For Mg3Zn2O5 (C2/m), we are looking for the strain along [001] under uniaxial stress that gives a mean nearest-neighbour distance of 2.138 Å within 0.001 Å. Each run is a SevenNet-l3i5 calculation in SevenNet 0.13.0. Runs are only possible at -3, -1.5, 0, +1.5 and +3 %.

We started at 0 % and got 2.133 Å. Our current value is too low, and stretching a crystal usually moves its atoms apart. That tells us which side to search, so the next setting was +3 %, giving 2.144 Å.

Following a straight line through the last two runs, the target should be near +1.4 %. At +1.5 %, the nearest setting available, we get 2.138 Å. That result falls inside the tolerance, which completes the search.